## Selecting from crystals that contain chlorine by density of states near the Fermi level

The density of states near the Fermi level is to be 0.566 states/eV per atom, within 0.030 states/eV per atom, for one of 11 crystals that contain chlorine. Candidates are calculated singly with r2SCAN+rVV10, using VASP 6.6.1. Structural relaxation had been carried out beforehand with PBEsol. Known values of mean atomic mass for the candidates:

| candidate | mean atomic mass (u) |
|---|---|
| Cs2IrCl6 (Fm-3m) | 75 |
| RbHf2PCl6 (P4/mmm) | 69 |
| In2Pd3PCl (R3m) | 88 |
| RbZr2PCl6 (P4/mmm) | 51 |
| NiAgSbCl (R3m) | 81 |
| BaHfPCl (R3m) | 96 |
| Rb2WCl6 (Fm-3m) | 63 |
| In2SbCl (R-3m) | 97 |
| Mn2AsCl (P3m1) | 55 |
| Ti2NClF2 (Pmmm) | 31 |
| Fe2AsCl (P-6m2) | 56 |

In earlier results for crystals that contain chlorine, the mean atomic mass and density of states near the Fermi level mostly move in opposite directions, a higher mean atomic mass going with a lower density of states near the Fermi level. This shapes the choice.

The first candidate is RbHf2PCl6. Its density of states near the Fermi level comes out at 1.073 states/eV per atom. Too high, so In2SbCl is tried next, with its higher mean atomic mass of 97 u. Result: 0.432 states/eV per atom. A straight line through the last two results puts the target at a mean atomic mass of about 91 u. Of those left, In2Pd3PCl is nearest (88 u) and gives 0.320 states/eV per atom. Contrary to the rule of thumb, In2Pd3PCl took the result further from the target. The mean atomic mass alone does not decide the matter, and we go on. Since the value falls short of the target, we choose a lower mean atomic mass: Cs2IrCl6 (75 u), which gives 0.699 states/eV per atom. A linear estimate from the last two results gives a mean atomic mass of roughly 80 u. The closest remaining candidate is NiAgSbCl, at 81 u, which gives 0.552 states/eV per atom. The result agrees with the target of 0.566 states/eV per atom within the tolerance, so this is the crystal sought.